## Pressure and the volume per atom of Lu (hcp)

The aim was to find the pressure at which the volume per atom of Lu (hcp) reached 25.355 Å³, within 0.200 Å³. Each run was an r2SCAN calculation in the unnamed plane-wave code. The calculations could be set up only at the following settings: 0, 2, 4 and 8 GPa.

At 2 GPa, the first result was 27.838 Å³. The last value was too high. The next setting, 4 GPa, was taken from the side indicated by the fact that pressure lowers the volume per atom, and the run gave 26.887 Å³.

From the last two runs, a linear estimate placed the target near 7.2 GPa. The closest setting that could be used was 8 GPa, where the value was 25.335 Å³. Since this lay within the tolerance, the search was complete.